The task is to determine the pressure that brings the lattice parameter c of MoSnO5 (Amm2) to 13.22 Å within 0.03 Å. All runs use PBEsol in the unnamed plane-wave code. Calculations can be carried out for 0, 5, 10 and 15 GPa only, and at no other setting.

Starting at 0 GPa, the calculation gives 13.59 Å. The current value is too high. Since pressure usually shortens the lattice parameters, the next run uses 5 GPa. It gives 13.38 Å. Drawing a straight line through the last two points puts the target near 8.8 GPa. The run at 10 GPa, the closest available setting, gives 13.22 Å. This is within tolerance of the target, and the search ends.

The table below lists every run described above, in order of execution.

```
pressure (GPa)	c (Å)
0	13.59
5	13.38
10	13.22
```